## In search of the right biaxial strain in the (0001) plane: the strain normal to the plane of CuRh (WC type)

At which biaxial strain in the (0001) plane does the strain normal to the plane of CuRh (WC type) reach -0.77 %, within 0.20 %? Calculations with PBEsol in VASP are used to answer this question. Within this study, a crystal can be computed at -2, -1, +1 and +2 % only.

An initial run is made at -2 %, and it gives 1.49 %. It is well established that a crystal that is stretched in a plane usually gets thinner across it. As the current result was too high, the setting -1 % was the sensible next choice, and it returned 0.76 %. The two latest results, joined by a straight line, suggest about +1.1 %. At +1 %, the closest available value, the calculation gives -0.75 %. With this result inside the tolerance, the search is complete after three runs.